Calculations with PBEsol, run in VASP, can tell us at which pressure the lattice parameter c of Zr3Hf2Ti3Si8 (Pmm2) comes to 9.21 Å, within a tolerance of 0.04 Å. Only the following settings can be computed: 0, 3, 6, 9 and 12 GPa.

The first run, at 0 GPa, gives 9.33 Å. It is known that pressure usually shortens the lattice parameters. Because the result obtained so far is too high, the next run uses 6 GPa, and it yields 9.03 Å. A linear estimate from the last two runs puts the target near 2.4 GPa. The nearest setting we can use is 3 GPa, and it yields 9.19 Å. This result is within the tolerance, which brings the search to an end.